Which shear strain between [11-20] and [0001] gives ZrMoN2 (R-3m) a mean nearest-neighbour distance of 2.21 Å? A deviation of up to 0.01 Å is accepted. The mean nearest-neighbour distance is calculated with SevenNet-l3i5 in SevenNet 0.13.0. The choice of setting is limited to 0, +1.8, +3.6 and +5.4 %.

At +1.8 %, the result is 2.23 Å.

The value is too high, and one point gives no direction. A second run at +3.6 % gives 2.21 Å. This meets the target, 2.21 Å, within the tolerance. The search took two runs.